This search varies the biaxial strain in the (0001) plane for Co3Mo (P6_3/mmc) until its volume per atom comes within 0.01 Å³ of 11.52 Å³. Each run uses PET-OMat-S in UPET. Runs are possible only at -0.5, 0, +0.5 and +1 %.

The first try uses 0 % and yields 11.44 Å³. With the value too low, the search turns to +0.5 %, because stretching a crystal usually gives it more volume. The run gives 11.52 Å³. The value falls within the tolerance. No further run is needed.